Search over biaxial strain in the (010) plane for a target density of Mg2Zn3O5 (Imm2)

Runs with r2SCAN in VASP 6.6.1 were carried out on Mg2Zn3O5 (Imm2) to find the biaxial strain in the (010) plane that gives a density of 4.703 g/cm³, within 0.020 g/cm³. The runs are limited to -3, -1.5, 0, +1.5 and +3 %, and no other settings can be calculated.

A first run was made at 0 %, giving 4.556 g/cm³. Because stretching a crystal usually lowers its density, a value that is too low indicates on which side the next setting should lie. The run is therefore made with -1.5 %. It gives 4.630 g/cm³. Drawing a straight line through the last two results gives about -3.0 % for the target. At -3 %, the nearest setting available, 4.704 g/cm³ was found. This agrees with the target of 4.703 g/cm³ within the tolerance. The search is therefore completed, after three runs.